There are 10 crystals that contain gallium to choose from, and the aim is a band gap of 0.284 eV, within 0.070 eV. Each candidate's band gap is computed separately at the LDA level in PySCF. All structures had been relaxed beforehand at the r2SCAN level. The following table lists the known mean atomic mass of all candidates.

```
candidate     structure  mean atomic mass (u)
HfGaAu     half-Heusler                148.39
GaInS3         P6_3/mmc                 56.14
Y2GaInAs4        P4/mmm                 82.76
AlGaInP3           P3m1                 50.74
GaAlP2             P3m1                 39.66
GaB2PN2            P3m1                 25.06
GaB5P6             P31m                 25.80
GaN            P4_2/mnm                 41.87
AgGaS2            I-42d                 60.43
GaN         zinc blende                 41.87
```

Among crystals that contain gallium, a higher mean atomic mass has generally gone together with a smaller band gap in earlier results. The search makes use of this.

1. The calculation for GaInS3, the first candidate, yields 0.000 eV.
2. To raise the result, a candidate with a lower mean atomic mass is needed, and GaAlP2 (39.66 u) is calculated next, giving 1.369 eV.
3. The two most recent results, taken as lying on a straight line, indicate a mean atomic mass of approximately 52.72 u. AlGaInP3, with 50.74 u, is closest to this and yields 0.919 eV.

No crystal meeting the target of 0.284 eV was found. On the basis of the results and of the rule by which candidates were chosen, its mean atomic mass ought to lie between 50.74 u and 56.14 u. None of the untried candidates falls there, and the closest result, that of GaInS3, was 0.000 eV.